## Finding the biaxial strain in the (001) plane that gives In2Ag (I4/mcm) a wanted density

At which biaxial strain in the (001) plane does the density of In2Ag (I4/mcm) reach 8.53 g/cm³, within 0.01 g/cm³? We answer this with PET-OMAD-S calculations in UPET. The choice is limited to -0.8, 0, +0.8 and +1.6 %, the only settings at which runs can be made.

The search begins at +1.6 %, which gives 8.46 g/cm³. Because stretching a crystal usually lowers its density, a value that is too low points to 0 %. That run gives 8.59 g/cm³. Draw a straight line through the last two results: it hits the target near +0.74 %. The nearest setting we can use is +0.8 %, and it gives 8.53 g/cm³. That is close enough to 8.53 g/cm³, so we stop.